Wanted is the share of Nb replaced by Zr at which the lattice parameter c of Ta3Nb3Sn2 (Pmm2) comes to 5.422 Å, give or take 0.008 Å. The answer comes from calculations with PBEsol in VASP 6.6.1. Runs are possible only at 0, 33.3, 66.7 and 100 %.

The first run is at 33.3 % and gives 5.280 Å. The result is too low, and one run cannot show the direction. So the next run is at 0 %, which gives 5.256 Å. The step went the wrong way. Next is 100 %, on the opposite side. It gives 5.424 Å. This lies within the tolerance. The search ends after three runs. An exact value of 5.422 Å would lie at about 99.1 %, by interpolation between the runs.